Screening of crystals that contain zirconium by effective electron mass

Using r2SCAN in the unnamed plane-wave code, the effective electron mass of 11 crystals that contain zirconium is calculated one candidate at a time until one lies within 0.03 mₑ of 0.23 mₑ. Structural relaxation was done separately, with PBE, before these calculations.

Values of the band gap for all candidates were available from earlier calculations and are collected below.

```json
[
  {"candidate": "SrZrO3 (I4/mcm)", "band gap (eV)": 4.2},
  {"candidate": "ZrHf3O8 (P1)", "band gap (eV)": 4.4},
  {"candidate": "ZrWO5 (I4mm)", "band gap (eV)": 1.8},
  {"candidate": "Ba2ZrSnO6 (P4/mmm)", "band gap (eV)": 2.7},
  {"candidate": "Sr2ZrPbO6 (P4/mmm)", "band gap (eV)": 0.9},
  {"candidate": "Zr3Sn3N8 (Imm2)", "band gap (eV)": 1.3},
  {"candidate": "ZrTi2Pb3O9 (P4mm)", "band gap (eV)": 2.2},
  {"candidate": "Zr2HfSiO8 (Amm2)", "band gap (eV)": 4.1},
  {"candidate": "ZrSi5N8 (I-4)", "band gap (eV)": 3.8},
  {"candidate": "Zr3Hf3N8 (Imm2)", "band gap (eV)": 1.1},
  {"candidate": "ZrHfGe2O8 (C222)", "band gap (eV)": 3.3}
]
```

For crystals that contain zirconium, earlier results indicate that the effective electron mass is mostly larger where the band gap is larger. The choice of candidates follows this. Starting with Zr3Hf3N8, the result is 0.30 mₑ. This is too high, so a crystal with a smaller band gap is next: Sr2ZrPbO6, with a band gap of 0.9 eV. It gives 0.23 mₑ. Sr2ZrPbO6 meets the target with 0.23 mₑ, after two runs.